Finding the strain along [010] under uniaxial stress that gives TiIrO4 (Pmmm) a desired density

The question addressed here is at which strain along [010] under uniaxial stress the density of TiIrO4 (Pmmm) reaches 7.70 g/cm³, within 0.01 g/cm³, and it is answered by PBE calculations in VASP 6.6.1. Calculations are available only at -1, 0, +1 and +2 %, so the answer can be given only in terms of these settings.

At -1 %, the initial run produces 7.80 g/cm³. The present value is too high. Given that stretching a crystal usually lowers its density, the appropriate step is towards 0 %, and the run at that setting returned 7.75 g/cm³. A straight line through the last two runs reaches the target at about +1.0 %. The nearest available setting is +1 %, which gives 7.70 g/cm³. This falls within the tolerance around the target of 7.70 g/cm³, so the search closes after three runs.